Sought is the pressure at which Na2TaNbO6 (Pmm2) has a lattice parameter b of 7.76 Å, within 0.01 Å. Calculations with r2SCAN in VASP 6.6.1 are used. Calculations can be carried out only at 0, 3, 6, 9 and 12 GPa.

Starting at 12 GPa, the result is 7.73 Å.

It is known that pressure usually shortens the lattice parameters. With the current value too low, 9 GPa was therefore chosen next, and 7.77 Å was obtained.

This result lies within the tolerance of the target value, so no further runs were made.

An exact 7.76 Å would correspond to about 9.75 GPa, as interpolated between the runs.